A search over the thickness of a film with (111) faces for a target net spin moment per atom of Fe (bcc)

For Fe (bcc), I determine with PBEsol calculations in SIESTA 5.4.2 the thickness of a film with (111) faces at which the net spin moment per atom comes to 2.69 μB within 0.01 μB. The structures used here had been relaxed beforehand with PBE, a different method. The settings available to me were 4.1, 4.9, 5.7 and 6.6 Å, and I have no results in between.

I begin at 4.1 Å, where I find 2.76 μB. My first result, obtained at one limit of the settings, exceeded the target. With only one direction left to explore, I ran 5.7 Å next and obtained 2.69 μB. The result agrees with 2.69 μB within the tolerance, which concluded the search. In total I made two runs.